**Computational screening of crystals of space group R3 by formation energy**

The aim is a formation energy of -1.48 eV/atom (within 0.10 eV/atom) among 12 crystals of space group R3. MACE-MPA-0 calculations in MACE treat one candidate at a time. Previously calculated values of the mean nearest-neighbour distance for all candidates are collected in the table that follows.

```
candidate	mean nearest-neighbour distance (Å)
VCr3Si4	2.35
Co4SiGe3	2.35
Al4CuPt3	2.57
GaCuSn2O6	2.03
In6SbAs4P	2.65
Y3InO6	2.22
YAl2GaO6	1.95
MgGeSn2O6	2.11
LuAl6GaO12	1.90
Co3RuSi4	2.32
Pd4Te7Se	2.74
KLiNb2O6	2.00
```

Earlier results for crystals of space group R3 indicate that those with a larger mean nearest-neighbour distance mostly have a higher formation energy, which is used to guide the search.

The calculation for Co3RuSi4 comes first and returns -0.61 eV/atom. A smaller mean nearest-neighbour distance is needed, and GaCuSn2O6 (2.03 Å) is calculated next, returning -1.52 eV/atom. Matching the target of -1.48 eV/atom, this crystal is the one sought, found after two runs.